Among 12 crystals of space group P4/mmm that contain phosphorus, we search for one with a density of 5.7 g/cm³ within 0.1 g/cm³, calculating each candidate separately with PBE in CP2K.

Below, the table lists the mean atomic mass of each candidate, which is already known.

| candidate | mean atomic mass (u) |
|---|---|
| RbWP2F | 70.1 |
| Sc2PBr | 50.2 |
| Ga2SbP | 73.0 |
| NbP4 | 43.4 |
| GaP | 50.3 |
| Mg2SnPCl3 | 43.5 |
| Sc2SbP | 60.7 |
| Zn2SnPCl3 | 55.3 |
| HfTiPC | 67.3 |
| YPbPS | 89.8 |
| In2SbP | 95.6 |
| BaPd2P2 | 82.4 |

Among crystals of space group P4/mmm that contain phosphorus, a higher mean atomic mass has mostly come with a higher density in earlier results. The search used this to decide which candidate to try. We start with Zn2SnPCl3, which gives a density of 4.0 g/cm³. Because this is too low, we move to a higher mean atomic mass and calculate BaPd2P2, whose mean atomic mass is 82.4 u. This gives 6.4 g/cm³. A straight line through the last two results suggests a mean atomic mass near 74.5 u. Of those remaining, Ga2SbP (73.0 u) is closest, and it gives 5.7 g/cm³. This crystal is therefore the one the search was looking for.